The aim was to find the share of Cu replaced by Ag at which the density of Mg3Cu5 (C222) reached 5.9 g/cm³, within 0.1 g/cm³. Calculations with PBEsol in Quantum ESPRESSO were used. Runs were possible only at 0, 40, 60, 80 and 100 %.

Run 1 was made at 100 % and gave 7.3 g/cm³. The search opened at an extreme setting. The value there exceeded the target, so the next run moved inward to 80 %, which yielded 7.1 g/cm³. The last step went the right way but not far enough, so the next run was at 60 %. It gave 6.8 g/cm³. The result moved toward the target but fell short. A run further on, at 0 %, gave 5.9 g/cm³. This was within the tolerance, and the search for 5.9 g/cm³ ended after four runs.